The question here is at which biaxial strain in the (111) plane the strain normal to the plane of BaTiO3 (cubic perovskite) reaches 1.1 %, to within 0.1 %. We answer it with PBE calculations in GPAW 26.7.0. Only a fixed set of settings is available for the runs, namely -2, -1, +1 and +2 %.

Our first calculation is at −1 %. The result is 0.5 %. The result so far is too low. Since a crystal that is stretched in a plane usually gets thinner across it, the next setting should lie on the side that corrects this, so we ran −2 %, which gave 1.1 %. This result meets the target within the tolerance, so we stopped the search at this point.